Which of 8 crystals of four elements has a minimum direct gap of 2.3 eV, within 0.1 eV? We compute the minimum direct gap one candidate at a time with PW91+U in VASP.

From earlier calculations, the candidates have the following mean nearest-neighbour distances:

| candidate | structure | mean nearest-neighbour distance (Å) |
|---|---|---|
| CaZnAsI | R3m | 2.7853 |
| ZnCdSn2O6 | R3 | 2.0691 |
| MgZnSeS | Pmm2 | 2.4222 |
| CaZnPI | R3m | 2.7210 |
| MgZnSn2O6 | R3 | 2.0410 |
| MgCdSeS | Pmm2 | 2.5322 |
| SrZnSn2O6 | R3 | 2.0898 |
| CaZnIN | R3m | 2.5182 |

The choice is guided by earlier results for crystals of four elements: where the mean nearest-neighbour distance is larger, the minimum direct gap is mostly smaller.

For CaZnIN, the first candidate, the result is 0.3 eV.

Too low. Next is MgZnSn2O6, with the smaller mean nearest-neighbour distance of 2.0410 Å, giving 2.3 eV.

MgZnSn2O6 reaches 2.3 eV, which meets the target.